This search covers 13 crystals of space group I-4m2, and the aim is a mean nearest-neighbour distance of 2.540 Å within 0.040 Å. Candidates are calculated one by one with PBE in CP2K.

For every candidate, the known mean atomic mass is given in the following table.

```
candidate,mean atomic mass (u)
In3SbN2,82
SnSiO4,35
W4BO,127
AlCuPt2,120
GaIn,92
GaGeSbS4,56
HfSi4C5,35
Zr2Ge2SnC,76
Al2BAs3,48
HfSi2SnO8,40
GeAs2Te2S2,77
Al8Sb4As3P,60
TiSi2SnO8,29
```

Earlier results for crystals of space group I-4m2 show that those with a higher mean atomic mass mostly have a larger mean nearest-neighbour distance, and this guides the choice.

The first candidate is GeAs2Te2S2, with a mean nearest-neighbour distance of 2.703 Å. With the result too high, Al8Sb4As3P is chosen for its lower mean atomic mass of 60 u. It yields 2.535 Å. With this result, the crystal sought has been found.